**Substitution energy across point defects in crystals that contain nitrogen: progress toward a match**

We have been working through 11 point defects in crystals that contain nitrogen to find one with a substitution energy of 2.3 eV, within 0.2 eV, by calculating the substitution energy of each candidate in turn with PBE in VASP 6.6.1. For each of the candidates, the change in volume per atom is available from previous calculations, as shown below.

```
candidate,crystal structure,defect,change in volume (%)
Ba3N,P6_3/mcm,"Y-doped, cell of 24 atoms",-3.0
HfWN2,P-6m2,"C-doped, cell of 36 atoms",0.1
SiGeSnN4,Imma,"Al-doped, cell of 28 atoms",-0.4
Si2N2O,Cmc2_1,"Al-doped, cell of 30 atoms",2.1
HfTi2CN2,I4/mmm,"Pb-doped, cell of 30 atoms",4.4
Zr3TiN4,R-3m,"Sc-doped, cell of 32 atoms",-0.4
YScGaN3,P3m1,"O-doped, −3% biaxial strain in the (0001) plane, cell of 24 atoms",0.6
GaAl3N4,Pmc2_1,"In-doped, cell of 32 atoms",2.8
Zr2HfN3,I4/mmm,"W-doped, cell of 30 atoms",-0.9
GaInN2,P3m1,"B-doped, cell of 36 atoms",-2.9
Al5Ga2InN8,P-42m,"Sn-doped, cell of 32 atoms",3.6
```

Within point defects in crystals that contain nitrogen, earlier results show the change in volume per atom and the substitution energy rising together for the most part, with a larger change in volume per atom mostly meaning a higher substitution energy, and this informed the order of the search.

For Al-doped SiGeSnN4, the first candidate, the substitution energy turned out to be -1.3 eV.

With the value below the target, we moved to In-doped GaAl3N4, whose change in volume per atom of 2.8 % is larger, and found 3.6 eV.

The last two results, joined by a straight line, suggest a change in volume per atom of about 2.0 %. The nearest remaining candidate is Al-doped Si2N2O (2.1 %), for which we found 1.6 eV.

Taken together, the results so far and the rule that guided the search place the wanted crystal at a change in volume per atom between 2.1 % and 2.8 %, yet none of the untried candidates falls in that range, so the search ends here without a match. The closest result was that of Al-doped Si2N2O, at 1.6 eV.